**Selection from crystals that contain zinc by band gap**

From 9 crystals that contain zinc, a crystal with a band gap of 0.41 eV, within 0.07 eV, is to be found. Candidates are calculated singly with PBE in GPAW 26.7.0. Relaxation of the crystal structures had been carried out with PBEsol in advance.

For each candidate, the known mean atomic mass is given in the following table.

| candidate | structure | mean atomic mass (u) |
|---|---|---|
| ZnAu2SnTe4 | I-42m | 136 |
| SrZn2As2 | P-3m1 | 74 |
| Mg2Zn3Cd3O8 | P3m1 | 44 |
| InGaZnO4 | Imma | 45 |
| Cs3ZnCl5 | I4/mcm | 71 |
| Zn2PI | R3m | 72 |
| ZnGeTe3 | Pm | 104 |
| ZnAg | CsCl type | 87 |
| Zn3AsP | P-6m2 | 60 |

Earlier results for crystals that contain zinc show that those with a higher mean atomic mass mostly have a smaller band gap. This is used to guide the choice of candidates.

1. First, ZnAg is calculated. Its band gap is 0.00 eV.
2. This is too low, so a crystal with a lower mean atomic mass is taken next: SrZn2As2, with 74 u. It gives 0.41 eV.

With two runs made in total, this crystal is identified as the one sought.